This search determines the pressure that brings the minimum direct gap of CSO (R3m) to 4.063 eV, within 0.040 eV. Calculations use optPBE-vdW and are performed in VASP. Runs are available only at the following settings: 0, 2, 4, 6 and 8 GPa.

Run 1, at 0 GPa: 4.769 eV. First run: boundary setting, value too high. Consequently only one direction is open. The next run, with 2 GPa, returns 4.454 eV.

From a linear estimate the target lies at about 4.5 GPa. At 4 GPa, the nearest available setting, the value is 4.228 eV. A straight line through the two most recent results crosses the target at approximately 5.5 GPa. Calculated at 6 GPa: 4.046 eV. This meets the target within the tolerance, which concludes the search.

Summary of all runs, in the order carried out:

| pressure (GPa) | minimum direct gap (eV) |
|---|---|
| 0 | 4.769 |
| 2 | 4.454 |
| 4 | 4.228 |
| 6 | 4.046 |